Runs with MACE-MPA-0 in MACE 0.3.16 are used to pin down the pressure at which the lattice parameter a of HgSiO3 (C2/m) equals 14.65 Å, to within 0.04 Å. Only 0, 2, 4 and 6 GPa are on offer as run settings.

First run at 4 GPa: 14.04 Å. Current result too low. Physically, pressure usually shortens the lattice parameters. That points towards 2 GPa, which returns 14.25 Å.

The last step went the right way but not far enough, so the next run is at 0 GPa, further on. It gives 14.67 Å. That is near enough to 14.65 Å. Search finished after three runs. An interpolation between the runs suggests that 14.65 Å itself would come at roughly 0.10 GPa.

All runs so far, in the order they were made:

| pressure (GPa) | a (Å) |
|---|---|
| 4 | 14.04 |
| 2 | 14.25 |
| 0 | 14.67 |